**Selection by ionisation energy among films that contain arsenic**

Which of 12 films that contain arsenic has an ionisation energy of 5.25 eV, within 0.02 eV? The ionisation energy is calculated with LDA in VASP 6.6.1, one candidate at a time. All calculations use structures relaxed earlier with r2SCAN.

Earlier calculations give the following values of band gap for the candidates:

```json
[
  {"candidate": "CdGeAs2(110)", "crystal structure": "I-42d", "film": "6.3 Å", "band gap (eV)": 0.48},
  {"candidate": "Ga2SbAs(11-20)", "crystal structure": "P3m1", "film": "8.3 Å", "band gap (eV)": 1.00},
  {"candidate": "AlGa2Sb2As(11-20)", "crystal structure": "P3m1", "film": "8.5 Å", "band gap (eV)": 0.74},
  {"candidate": "MgBe2As2(11-20)", "crystal structure": "P-3m1", "film": "7.5 Å", "band gap (eV)": 1.01},
  {"candidate": "In3SbAsP(100)", "crystal structure": "Imm2", "film": "8.7 Å", "band gap (eV)": 0.53},
  {"candidate": "GaInBiAs(11-20)", "crystal structure": "R3m", "film": "13.2 Å", "band gap (eV)": 0.24},
  {"candidate": "Al2GaIn2As5(11-20)", "crystal structure": "R3m", "film": "8.3 Å", "band gap (eV)": 1.11},
  {"candidate": "GaInAs2(11-20)", "crystal structure": "R3m", "film": "4.2 Å", "band gap (eV)": 1.51},
  {"candidate": "Ga6SbAs5(10-10)", "crystal structure": "P31m", "film": "18.2 Å", "band gap (eV)": 0.57},
  {"candidate": "In2CuAsSe2(100)", "crystal structure": "I-4m2", "film": "4.2 Å", "band gap (eV)": 0.47},
  {"candidate": "Al2Ga3Sb4As(100)", "crystal structure": "Imm2", "film": "8.6 Å", "band gap (eV)": 0.44},
  {"candidate": "GaAs(001)", "crystal structure": "Pa-3", "film": "6.9 Å", "band gap (eV)": 1.24}
]
```

The choice is guided by earlier results for films that contain arsenic: where the band gap is larger, the ionisation energy is mostly higher as well.

The search starts with In3SbAsP(100), whose ionisation energy comes out as 4.88 eV. Since the value is too low, the search moves to a larger band gap: MgBe2As2(11-20) (1.01 eV), giving 5.04 eV. Too low, hence a larger band gap. GaAs(001), at 1.24 eV, gives 5.45 eV. A linear estimate from the last two results places the target near a band gap of 1.13 eV. The closest remaining candidate is Al2GaIn2As5(11-20), at 1.11 eV, giving 5.32 eV. Search ended without a match after four runs. From the results and the search rule, the wanted crystal should have a band gap between 1.01 eV and 1.11 eV, but no untried candidate falls in that range. Closest result: Al2GaIn2As5(11-20), at 5.32 eV.